At what strain along [001] under uniaxial stress does the transverse strain of ScNbNi2 (Pm) come to 0.7 %, within 0.1 %? To answer this, we carried out PBE calculations with VASP 6.6.1. Only the settings -3, -1.5, +1.5 and +3 % are accessible in these calculations.

A first run at -3 % gives 1.4 %.

At this point the value is too high. It is known that a crystal that is stretched in one direction usually shrinks across it. Following this, we chose -1.5 %, which gives 0.7 %. This is within the tolerance, so the search is complete.